## Elemental crystals screened for elastic constant C11

The target is an elastic constant C11 of 154.4 GPa, within 10.0 GPa. The candidates are 9 elemental crystals. They are calculated one after the other with PBE+rVV10L in VASP.

For each candidate, the volume per atom is known from earlier calculations. The table shows these values.

\begin{tabular}{lrr}
\hline
candidate & structure & volume per atom (Å³) \\
\hline
Se & P3\_221 & 25.879 \\
Cu & fcc & 11.811 \\
Te & P3\_221 & 33.457 \\
Pt & fcc & 15.455 \\
Sn & fcc & 27.511 \\
Pd & fcc & 15.055 \\
Ge & Pm-3m & 19.865 \\
Ta & bcc & 18.141 \\
Ru & fcc & 13.704 \\
\hline
\end{tabular}

For elemental crystals, volume per atom and elastic constant C11 mostly move in opposite directions in earlier results. A larger volume per atom thus points to a lower elastic constant C11. This rule is limited to elemental crystals.

1. For the first candidate, Pt, the elastic constant C11 is 322.9 GPa.
2. Above target. We move to a larger volume per atom and calculate Se, at 25.879 Å³. This gives 25.1 GPa.
3. Drawing a straight line through the last two points gives a volume per atom near 21.353 Å³. Ge, at 19.865 Å³, is the nearest remaining choice. It yields 155.2 GPa.

Its result lies within the tolerance of the target value, 154.4 GPa. This crystal is the one sought.